Which of 10 crystals of two elements has an elastic constant C13 of 54.0 GPa, to within 5.0 GPa? The elastic constant C13 is calculated for one candidate at a time, with PET-MAD-S 1.6 in UPET 0.3.1. From previous calculations we already know the volume per atom of each candidate. These values are collected in the following table.

| candidate | structure | volume per atom (Å³) |
|---|---|---|
| Ga2O3 | R-3c | 9.662 |
| Ta2Ga3 | P4/m | 15.974 |
| SiC | wurtzite | 10.371 |
| TaPd8 | I4/mmm | 15.134 |
| CuIr | WC type | 13.193 |
| Ca2Bi | I4/mmm | 32.875 |
| Zr3C2 | P6_3/mmc | 16.040 |
| WN | wurtzite | 11.844 |
| SrGa2 | P6/mmm | 25.370 |
| Ge11Sn | P3m1 | 24.060 |

Previous work on crystals of two elements shows that a larger volume per atom mostly comes with a lower elastic constant C13, which gives us a sensible order in which to try the candidates.

The first candidate is SrGa2, whose elastic constant C13 comes out at 24.3 GPa.

To bring the value up, we pick a crystal with a smaller volume per atom: Ge11Sn, at 24.060 Å³. This gives 24.7 GPa.

The value lies below the target, and the next choice is therefore Zr3C2, with a smaller volume per atom of 16.040 Å³. Its result is 56.4 GPa.

The target of 54.0 GPa is met within the tolerance, so this is the crystal we wanted.